At which biaxial strain in the (0001) plane does the strain normal to the plane of TaBiSe4 (P-6m2) reach -1.12 %, within 0.20 %? Calculations with PBE+D3(BJ) in GPAW 26.7.0 answer this. We can compute results at -3, -1.5, +1.5 and +3 %, and at no other setting.

First, a run at -3 %. It gives 1.73 %. A value that is too high calls for a change of setting. Since a crystal that is stretched in a plane usually gets thinner across it, the change went toward -1.5 %. This gave 0.91 %. This moved toward the target, but not far enough. We go further, to +3 %. The result is -2.69 %. By a linear estimate from the last two runs, the target lies near +1.0 %. The closest setting is +1.5 %. Its result is -1.17 %. The value falls within the tolerance. The search took four runs in all.